The question is at which biaxial strain in the (001) plane the strain normal to the plane of PtRhW6 (P4/mmm) reaches 2.8 %, within 0.3 %. We answer it with r2SCAN calculations in VASP. Keep in mind that calculations are possible at -2, -1, +1 and +2 % and at no other settings.

The first run, at -1 %, gives 1.4 %. Known from physics: a crystal that is stretched in a plane usually gets thinner across it. With the current value too low, the search moves to -2 % and obtains 2.9 %. Since this value is within the tolerance, we stop here, after two runs. For reference, interpolation between the runs gives about -1.93 % for exactly 2.8 %.